We search 11 crystals that contain magnesium for a band gap of 1.13 eV, within 0.10 eV, calculating one candidate after another with PBEsol in VASP 6.6.1. Here is the mean nearest-neighbour distance of each candidate, as found in earlier calculations.

| candidate | structure | mean nearest-neighbour distance (Å) |
|---|---|---|
| BaLi2MgAs2O8 | P-3 | 1.8582 |
| MgScGa3CdO8 | R3m | 2.0154 |
| Mg2ZnCd2CuO6 | Cm | 1.9980 |
| SrMg2InGe | I4mm | 2.8693 |
| Mg6TeSeS4 | P3 | 2.4776 |
| Mg2VO3 | Immm | 2.0828 |
| Mg8GePb3 | Pm-3m | 2.8565 |
| Mg2ZnAl2Si3N8 | Pm | 1.8116 |
| MgHfN2 | I-42d | 2.0644 |
| Mg2TiO4 | Imma | 1.9683 |
| Mg4CdCoO6 | P-3m1 | 2.1216 |

For crystals that contain magnesium, earlier results point to a pattern: when the mean nearest-neighbour distance is larger, the band gap is mostly smaller. We choose candidates with that in mind.

Starting with Mg2ZnAl2Si3N8, we get 2.11 eV. That is too high, so the next pick has a larger mean nearest-neighbour distance: Mg2VO3, at 2.0828 Å. It gives 1.10 eV. This is the crystal we were after, found after two runs.